Using PBEsol in VASP 6.6.1, we look for the biaxial strain in the (10-10) plane that brings the mean nearest-neighbour distance of Rh3Ru7 (P3m1) to 2.625 Å, with a tolerance of 0.002 Å. The available settings are limited to 0, +1, +2 and +3 %.

The first run, at +1 %, gives 2.629 Å.
Our current value is too high, and stretching a crystal usually moves its atoms apart. The search therefore moves to 0 %, which gives 2.617 Å.
No setting reaches the target. The settings 0 % and +1 % are neighbours, and the target of 2.625 Å lies between their results, but neither result is within the tolerance. The closer one is +1 %, with 2.629 Å. A straight line between the two results would reach the target at about +0.7 %.